# A target mean nearest-neighbour distance among crystals of four elements

This search goes through 9 crystals of four elements to find one with a mean nearest-neighbour distance of 2.4760 Å, within 0.0200 Å. Candidates are calculated one by one with rev-vdW-DF2, using VASP 6.6.1. For every candidate, the mean atomic mass is already known. It is listed in the table below.

| candidate | mean atomic mass (u) |
|---|---|
| CoRuSb2O6 (P4mm) | 50 |
| GeBiSb3Te7 (P3m1) | 128 |
| CdCu2SnO4 (I4mm) | 53 |
| Ti2VMoSe8 (P2/m) | 73 |
| NbReMo2S8 (P3m1) | 61 |
| Co2SeI2O (Pmm2) | 78 |
| MgGe2SnO4 (Cm) | 44 |
| VCrAs2Cl2 (P-6m2) | 54 |
| SiPbS2F2 (Pmn2_1) | 56 |

The choice is guided by earlier results for crystals of four elements. In these, the crystals with a higher mean atomic mass mostly also have a larger mean nearest-neighbour distance. First, CdCu2SnO4 is calculated. The result is a mean nearest-neighbour distance of 2.0628 Å. Too low. Following the rule of thumb, we pick Co2SeI2O, with a higher mean atomic mass of 78 u. The result is 2.3906 Å. To raise the result, we choose a higher mean atomic mass. The candidate GeBiSb3Te7 (128 u) gives 3.0432 Å. No crystal was found. To see why the search stops, compare two facts. First, the results so far and the search rule require a mean atomic mass between 78 u and 128 u. Second, none of the candidates not yet tried lies in that range. The result nearest to the range was 2.3906 Å, for Co2SeI2O.